The task was to find the pressure at which the density of GaB2PN2 (P3m1) reached 4.454 g/cm³, within 0.010 g/cm³. This was determined with PBEsol calculations in SIESTA 5.4.2. The calculations could be set up at 0, 5, 10 and 15 GPa and at no other settings.

The first run, at 0 GPa, gave 4.245 g/cm³. The last result was too low. The next setting, 10 GPa, was chosen on the side indicated by the fact that pressure raises the density. It gave 4.448 g/cm³. That value lay within the tolerance, and the search was closed.